This search seeks the pressure at which the minimum direct gap of KNbCu2Se4 (Ama2) equals 1.36 eV within 0.01 eV, computed with PBE in GPAW. The accessible settings are restricted to 0, 1, 2 and 4 GPa.

At 0 GPa, the result is 1.41 eV. An end setting was tried first, and its result exceeded the target. Settings on one side are left, so 2 GPa is run next, yielding 1.35 eV. This satisfies the tolerance, and the search is complete after two runs.